**Finding the strain along [1-100] under uniaxial stress at which Ru (hcp) reaches a given product of resistivity and mean free path**

At what strain along [1-100] under uniaxial stress does the product of resistivity and mean free path of Ru (hcp) reach 4.632 ×10⁻¹⁶ Ω m², to within 0.004 ×10⁻¹⁶ Ω m²? We answer this with calculations using PBEsol in VASP 6.6.1. We are restricted to the settings 0, +1.2, +2.4 and +3.6 %, and no other runs can be performed.

The first run, at +3.6 %, gives 4.663 ×10⁻¹⁶ Ω m². The value from the first run, made at an extreme setting, is too high. Because no setting lies further out on that side, the search must turn toward the others, and the next run, with +1.2 %, gives 4.604 ×10⁻¹⁶ Ω m². The straight line through the two latest runs meets the target at about +2.3 %. Taking the nearest available setting, +2.4 %, we find 4.631 ×10⁻¹⁶ Ω m². The result is within the tolerance of the target, so we stop here, having made three runs.